**Data on crystals that contain selenium: selection by minimum direct gap**

Sought: a crystal among 13 crystals that contain selenium whose minimum direct gap is 2.592 eV, within 0.060 eV. The minimum direct gap is obtained with r2SCAN in VASP, for one candidate at a time.

Earlier calculations provide the formation energy of every candidate. The values are shown below.

| candidate | formation energy (eV/atom) |
|---|---|
| In5CuSe4S4 (Cmm2) | −0.6751 |
| Zn2Hg2SeS3 (P3m1) | −0.5251 |
| ScCuSeS (Pmm2) | −1.2496 |
| ZrGeSn2Se4S4 (C2) | −0.6130 |
| Sn4TeSe2S5 (Cm) | −0.4112 |
| BeCd3SeS3 (R3m) | −0.8259 |
| BaSe (rock salt) | −2.3896 |
| Ba2YInSe5 (Cmc2_1) | −1.9335 |
| Mg3SnPb2Se6 (C2/m) | −0.9741 |
| Pb4TeSeS2 (Pmmm) | −0.5846 |
| CsInSe (Cmcm) | −0.5922 |
| ZrHfGe2Se8 (C222) | −0.6400 |
| CaWSe4 (I4_1/a) | −0.8271 |

Among crystals that contain selenium, a higher formation energy has mostly been found together with a smaller minimum direct gap in earlier results, and the selection was guided accordingly.

The search begins with Sn4TeSe2S5, which gives 0.365 eV.

With the result too low, Ba2YInSe5 is taken next, as its formation energy of −1.9335 eV/atom is lower. It gives 1.624 eV.

The last value lies below the target. Moving to a lower formation energy, BaSe (−2.3896 eV/atom) is calculated, and 2.564 eV is obtained.

The target of 2.592 eV is matched within the tolerance by this crystal, and the search was closed after three runs.